Calculations with TPSS in Quantum ESPRESSO determine the biaxial strain in the (0001) plane at which the minimum direct gap of LiI (wurtzite) comes to 4.737 eV, within 0.005 eV. Before these calculations, each structure was relaxed with PBE. The accessible settings are limited to -1.2, 0, +1.2 and +2.4 %.

First run: 0 %, with 4.724 eV. Since the result is too low and the direction is not yet known, a second run at +2.4 % follows, giving 4.562 eV.

The last step went the wrong way, so the next run is at −1.2 %, on the other side. It gives 4.737 eV. The target 4.737 eV is met within the tolerance, which ends the search after three runs.